At which biaxial strain in the (001) plane does the volume per atom of Ge4Se3S (Pm) come to 22.676 Å³, within 0.050 Å³? We answered this with rev-vdW-DF2 calculations in VASP 6.6.1. Only -2.4, -1.6, -0.8 and 0 % are available as settings for the runs.

We started at 0 %. This gives 22.969 Å³.
It is known that stretching a crystal usually gives it more volume. The result so far was too high, so the next setting was -1.6 %. This gave 22.358 Å³.
The linear estimate is -0.77 %. The nearest setting we can use is -0.8 %. It gives 22.663 Å³.
This is within the tolerance, and the search ends.